We search 13 crystals that contain calcium for a Young's modulus of 154 GPa, within 5 GPa, and calculate the Young's modulus for one candidate at a time with PET-OMAD-S in UPET 0.3.1.

The following table shows the mean nearest-neighbour distance of the candidates, which earlier calculations provide.

<table>
<tr><th>candidate</th><th>structure</th><th>mean nearest-neighbour distance (Å)</th></tr>
<tr><td>Ca2AlSb</td><td>Amm2</td><td>2.99</td></tr>
<tr><td>CaAl2</td><td>cubic Laves</td><td>2.97</td></tr>
<tr><td>SrCa3Br2N2</td><td>Pm</td><td>2.60</td></tr>
<tr><td>Ca2Si</td><td>Pnma</td><td>3.00</td></tr>
<tr><td>Ca4P2O</td><td>I4/mmm</td><td>2.50</td></tr>
<tr><td>Ca6GaAu</td><td>C2/m</td><td>3.06</td></tr>
<tr><td>Ca4As2O</td><td>I4/mmm</td><td>2.55</td></tr>
<tr><td>Sr3CaZn2W2O12</td><td>P1</td><td>2.04</td></tr>
<tr><td>Ca4S3O</td><td>Pm-3m</td><td>2.74</td></tr>
<tr><td>Ca3Ga3Ge2SnH3</td><td>R3</td><td>2.10</td></tr>
<tr><td>Sr3Ca3V4O14</td><td>Cmmm</td><td>2.04</td></tr>
<tr><td>SrCa3Zn2W2O12</td><td>P1</td><td>2.02</td></tr>
<tr><td>CaRh2Si2</td><td>I4/mmm</td><td>2.52</td></tr>
</table>

For crystals that contain calcium, earlier results link a larger mean nearest-neighbour distance to a lower Young's modulus in most cases, and this guides the choice.

The search opens with Ca6GaAu, which gives 33 GPa. The value falls short of the target. We therefore try Ca3Ga3Ge2SnH3, which has a smaller mean nearest-neighbour distance of 2.10 Å, and obtain 77 GPa. Because the result is too low, we move to a smaller mean nearest-neighbour distance and choose SrCa3Zn2W2O12 (2.02 Å). Its result is 157 GPa. This matches 154 GPa within the tolerance, so the search ends here after three runs.